Here the task is to find which strain along [100] under uniaxial stress gives NbAs (I4_1md) a mean nearest-neighbour distance of 2.638 Å, within 0.001 Å, and PBE calculations in CP2K do the work. We're limited here, because the only settings available for a run are -1.5, 0, +1.5 and +3 %.

The first run is at 0 %, and it comes out at 2.643 Å. The value so far is too high, and since stretching a crystal usually moves its atoms apart, the next setting to try is −1.5 %, which gives 2.638 Å. That is close enough, and with two runs made the search is finished.